# Screening crystals of two elements by their maximum zone-centre phonon frequency without LO shift

We want a crystal with a maximum zone-centre phonon frequency without LO shift of 452 cm⁻¹, give or take 10 cm⁻¹, from a set of 9 crystals of two elements. Each candidate gets its own SevenNet-0 calculation in SevenNet. Here is the volume per atom of each candidate, from earlier calculations.

```
candidate	volume per atom (Å³)
LuF3 (P-3m1)	13.76
ScSi (Cmcm)	18.14
CdSe (wurtzite)	29.97
ZrO2 (P4_2/mnm)	13.35
TiFe (CsCl type)	12.91
YSn3 (Fm-3m)	27.24
Th2Ag (I4/mcm)	28.27
Zr3Hf (P-6m2)	23.23
PdTe (NiAs type)	22.24
```

Among crystals of two elements, a larger volume per atom has mostly gone with a lower maximum zone-centre phonon frequency without LO shift in earlier results. That guides the choice here. First up is PdTe, with a maximum zone-centre phonon frequency without LO shift of 101 cm⁻¹. The last result sits below the target. Next comes ZrO2, with its smaller volume per atom of 13.35 Å³, and it gives 715 cm⁻¹. The linear estimate is a volume per atom of about 17.16 Å³. ScSi, whose volume per atom is 18.14 Å³, comes nearest and gives 350 cm⁻¹. The value falls short, so we pick LuF3, with a smaller volume per atom of 13.76 Å³. Its result is 446 cm⁻¹. This is the one. No further candidates are needed.